**The biaxial strain in its plane at which GeSb2Te3Se (single layer) reaches a set minimum direct gap**

The task is to find the biaxial strain in its plane at which the minimum direct gap of GeSb2Te3Se (single layer) reaches 0.56 eV, within 0.01 eV. Calculations with PW91 in SIESTA answer this. The structures used here come from an earlier relaxation with PBEsol. Calculations are available only at -2.4, -1.2, 0 and +1.2 %.

Run 1 is at -1.2 % and gives 0.63 eV. This value is too high. One run does not show which way to go. A second run is therefore made at +1.2 %. It gives 0.47 eV. A linear estimate from the last two runs puts the target near -0.2 %. The closest setting that can be used is 0 %. The run there gives 0.56 eV. This value is close enough to the target. The search is complete.